### Tuning the transverse strain of MoSiGe (I4mm) by strain along [001] under uniaxial stress

At which strain along [001] under uniaxial stress does the transverse strain of MoSiGe (I4mm) come to 0.28 %, within 0.03 %? Calculations with PBE in CP2K answer this. Runs are available only at the following settings: -1.5, -0.75, +0.75 and +1.5 %.

Starting at -0.75 %, the calculation gives 0.14 %.

The value so far is too low. Since a crystal that is stretched in one direction usually shrinks across it, the next setting to try is -1.5 %, and it gives 0.28 %. This result is close enough to the target of 0.28 %, and the search stops after two runs.